The question is which of 11 crystals of space group R-3m reaches a minimum direct gap of 2.1 eV, within 0.1 eV. I compute the candidates one by one with PBEsol in Quantum ESPRESSO. The formation energy of each candidate is known from earlier calculations and is listed below.

```
candidate  formation energy (eV/atom)
KYTe2                           -1.40
BaP2C                           -0.05
NaTlO2                          -1.13
NaIF2                           -1.73
CsRbH2                          -0.19
LiYS2                           -1.92
ZrCdF6                          -2.68
NaScF4                          -3.55
Y6ScGaN8                        -1.65
KBiS2                           -0.84
Y3AlN4                          -1.60
```

My choice was guided by earlier results for crystals of space group R-3m. In these, a higher formation energy mostly comes with a smaller minimum direct gap. My first calculation is for NaIF2 and gives 2.7 eV. To bring the value down, I pick KYTe2, with a higher formation energy (-1.40 eV/atom), and get 2.1 eV. So this crystal is the one I was looking for, found after two runs.